## The density of crystals that contain silicon and the search for a match

This search runs through 12 crystals that contain silicon, one calculation at a time, until one has a density of 1.8 g/cm³, within 0.3 g/cm³. All calculations use AM05 in SIESTA 5.4.2. To guide the choice, the table below gives the mean atomic mass of each candidate, which is known in advance.

```
candidate      structure  mean atomic mass (u)
NiPtSi      half-Heusler                  94.0
Sc2Si2O7            C2/m                  23.5
HfCoSi2Ge2           R3m                  73.1
SiGe10Sn4C            Pm                  77.6
MnCo2Si          Heusler                  50.2
MgSiN2            Pna2_1                  20.1
SiGe4Pb3           P-43m                 117.5
Pt2Si              P-62m                 139.4
Si4C3               R-3m                  21.2
Hf2SiGeO8          P-4m2                  48.8
ZrSiGe2O8           Pmmm                  32.7
SiO2                Cmcm                  20.0
```

Previous results for crystals that contain silicon point to a pattern. Those with a higher mean atomic mass tend to have a higher density, and this pattern steers the search. We start with SiGe10Sn4C. Its density is 5.3 g/cm³. The result is above the target. Turning to a crystal with a lower mean atomic mass, we pick MnCo2Si (50.2 u) and get 7.8 g/cm³. Contrary to what the mean atomic mass suggested, MnCo2Si takes the result further from the target. The rule of thumb has its limits, and we carry on. To bring the value down toward the target, we take SiO2, with a lower mean atomic mass of 20.0 u. Its result is 1.8 g/cm³. This is close enough to the target of 1.8 g/cm³, so this crystal is the one the search was looking for, found after three runs.